For Ge3SnTe2Se2 (Cm), which thickness of a film with (010) faces brings the ionisation energy to 4.822 eV, within 0.004 eV? We calculate it with LDA, using CP2K. The crystal structures were relaxed beforehand with PBEsol, a different method from the one used here. Any run has to use one of 4.1, 6.2, 8.2 and 10.3 Å. Settings in between are not available.

At 8.2 Å the result is 4.841 eV. This is above the target, and one run is not enough to know which way to move. At 4.1 Å the result is 4.907 eV. That step went the wrong way, so we try 10.3 Å, on the other side. It gives 4.822 eV. This is close enough to 4.822 eV, within the tolerance. The search ends after three runs.